# A search among crystals that contain tin for a given volume per atom

Among 12 crystals that contain tin, a crystal is sought whose volume per atom is 44.4 Å³, to within 0.7 Å³. For this purpose the volume per atom is calculated candidate by candidate with LDA using VASP 6.6.1.

The candidates are listed below together with their mean atomic mass, which is already known.

| candidate | mean atomic mass (u) |
|---|---|
| HfSnPb2O6 (P4/mmm) | 80.76 |
| CuSnO2 (P4mm) | 53.56 |
| Cs2SnPbI6 (P4/m) | 135.31 |
| SnTe (rock salt) | 123.16 |
| SnPbO3 (cubic perovskite) | 74.78 |
| Mg2ZrSnS2O4 (I4/m) | 38.67 |
| InCuSn (Cm) | 99.03 |
| NbSn2 (Fddd) | 110.11 |
| Ni2PdSn (Heusler) | 85.63 |
| TiPd2Sn (Heusler) | 94.85 |
| HfGe3Sn4N8 (Pm) | 61.45 |
| Si4GeSn5 (Imm2) | 77.85 |

Among crystals that contain tin, earlier results indicate that the volume per atom is mostly larger where the mean atomic mass is higher. The candidates are selected with this in mind. The search begins with HfSnPb2O6, and its volume per atom is found to be 13.4 Å³. To raise the result, a crystal with a higher mean atomic mass is required, and Cs2SnPbI6, with 135.31 u, is selected. It gives 44.1 Å³. The result lies within the tolerance of the target, so this is the crystal that was looked for, and the search is concluded after two runs.